**Which of the sheets that contain tellurium has the energy above the bulk we need**

Here is the search for an energy above the bulk of 0.46 J/m², within 0.02 J/m², among 12 sheets that contain tellurium. The energy above the bulk was calculated for one candidate at a time, with PBE+D3(BJ) in the unnamed code.

The candidates' layer spacings, from calculations done earlier, are set out in this table:

| candidate | form | layer spacing (Å) |
|---|---|---|
| HfTe2 | 3 layers | 6.613 |
| Nb2TeS3 | 2 layers | 6.402 |
| TiPtTeSe3 | 4 layers | 6.084 |
| MoTe2 | 3 layers | 6.662 |
| ScSbTe3 | 2 layers | 10.086 |
| In6TeSe2S3 | 2 layers | 8.306 |
| PtTeSe | 3 layers | 4.966 |
| Ga6TeSe3S2 | 2 layers | 7.972 |
| WTe2 | 3 layers | 6.851 |
| ZrTiTeSe3 | 5 layers | 6.180 |
| MoTeS | 2 layers | 6.442 |
| Bi3SbTe5Se | 2 layers | 10.097 |

For sheets that contain tellurium, previous results suggest that where the layer spacing is larger, the energy above the bulk is mostly lower. I let that guide the search. The search began with MoTe2, giving 0.61 J/m². With the result too high, I turned to Ga6TeSe3S2, which has a larger layer spacing (7.972 Å), and obtained 0.31 J/m². Fitting a straight line to the last two results gives a layer spacing of 7.317 Å or so for the target. Among the rest, WTe2 is closest at 6.851 Å, and its value came to 0.59 J/m². No luck, I'm sorry to say. The search is done, and whilst the results and the guiding rule suggest a layer spacing somewhere from 6.851 Å to 7.972 Å, there isn't an untried candidate within those bounds. Of everything tested, WTe2 came nearest, at 0.59 J/m².